Target: a density of 2.75 g/cm³ for GaIn3P4 (P-43m), within 0.09 g/cm³. The setting to vary is the share of In replaced by Al. All runs use PBE in Quantum ESPRESSO. The search is limited to 0, 33.3, 66.7 and 100 %. Runs cannot be made at any other setting.

At 66.7 %, the first calculation gives 3.40 g/cm³. The value is too high. With only one run, the right direction is unclear. The second run, at 100 %, gives 2.73 g/cm³. The target is met. The search ends here, after two runs. By interpolation, the setting for exactly 2.75 g/cm³ is about 99.0 %.